Using CP2K with LDA, candidates among 12 crystals that contain nitrogen are calculated one by one until one has a band gap of 3.4 eV, within 0.1 eV. Before these calculations, all structures had been relaxed using PBE.

Already available for all candidates is the mean atomic mass:

| candidate | structure | mean atomic mass (u) |
|---|---|---|
| AlIn2N3 | Cmc2_1 | 49.77 |
| ZrN | NiAs type | 52.62 |
| AlN | P6_3/mmc | 20.49 |
| La2PN | P4/mmm | 80.70 |
| Ti3CN2 | P2_1/m | 30.60 |
| V3Zn3Ga2N2 | P-4m2 | 51.64 |
| Sc4InN5 | I4/m | 36.47 |
| Sc3AlInN5 | R3m | 34.67 |
| Si2GeN4 | Cc | 26.40 |
| Mg2SiSnN4 | Pm | 31.43 |
| Mg2Mn2N | P4/mmm | 34.50 |
| Si3N4 | P31c | 20.04 |

Guide for the choice: in earlier results for crystals that contain nitrogen, a higher mean atomic mass mostly comes with a smaller band gap.

1. Beginning with Sc3AlInN5 gives 0.8 eV.
2. To bring the value up, Si3N4 is chosen (mean atomic mass 20.04 u, lower). Result: 4.6 eV.
3. By a straight-line estimate the target lies at a mean atomic mass of about 24.66 u. Next is Si2GeN4 (26.40 u), the closest left: 3.3 eV.

Close enough to 3.4 eV, so this crystal is the answer. Stopped after three runs.